# Searching crystals with the rock-salt structure for a target effective hole mass

We look for a crystal with an effective hole mass of 0.5 mₑ, give or take 0.1 mₑ, among 13 crystals with the rock-salt structure. Each candidate is calculated in turn with PBE in FLEUR MaX-R8.1. Before these calculations, the structures were relaxed with a different method, r2SCAN. The table below gives the band gap for each candidate, taken from earlier calculations.

```
candidate  band gap (eV)
RbBr                4.29
KBr                 4.43
LiBr                5.04
TlCl                2.41
KCl                 5.19
NaBr                4.22
LiI                 4.29
MgO                 4.85
SrO                 3.32
SrSe                2.23
PbS                 0.44
PbTe                0.80
NaCl                5.21
```

To choose among the candidates, we relied on a trend seen in earlier results for crystals with the rock-salt structure: a larger band gap mostly comes with a larger effective hole mass.

The first candidate is NaCl, and its effective hole mass comes out as 1.3 mₑ. The result is above the target. We therefore pick TlCl, whose band gap is smaller at 2.41 eV, and obtain 0.5 mₑ. This is the crystal we were looking for, so the search ends here.